Target: a maximum zone-centre phonon frequency without LO shift of 360 cm⁻¹, within 20 cm⁻¹. Candidates: 10 crystals of four elements. Method: PET-OMAD-S in UPET 0.3.1, one crystal per run.

For each candidate the mean atomic mass is known in advance. The values are as follows.

| candidate | structure | mean atomic mass (u) |
|---|---|---|
| CsKPb2I6 | P4/mmm | 135 |
| Hg4TeSe2S | Amm2 | 140 |
| HfTiSiGe | Cmm2 | 82 |
| Ga4SbAs2P | R3m | 73 |
| Ti2NbVSi8 | Amm2 | 39 |
| Al2GaIn3N6 | P3m1 | 46 |
| ZrNbWC3 | P3m1 | 67 |
| YGaInN3 | Imm2 | 53 |
| Bi3SbTe3Se3 | Cm | 137 |
| Sc3GaIn4N8 | P3m1 | 48 |

For crystals of four elements, previous results indicate that the maximum zone-centre phonon frequency without LO shift mostly falls as the mean atomic mass rises: a higher mean atomic mass tends to mean a lower maximum zone-centre phonon frequency without LO shift. The choice of candidate follows this trend.

We start with Hg4TeSe2S. It gives 232 cm⁻¹.

That is below the target, so the next candidate should have a lower mean atomic mass: CsKPb2I6, whose mean atomic mass is 135 u. It gives 119 cm⁻¹.

With CsKPb2I6, the value moved further from the target, which the rule of thumb did not predict. Mean atomic mass alone is not enough, so we keep searching. To bring the value up toward the target, we try a lower mean atomic mass. HfTiSiGe, at 82 u, gives 358 cm⁻¹.

That result is within the tolerance, so this crystal is the one sought.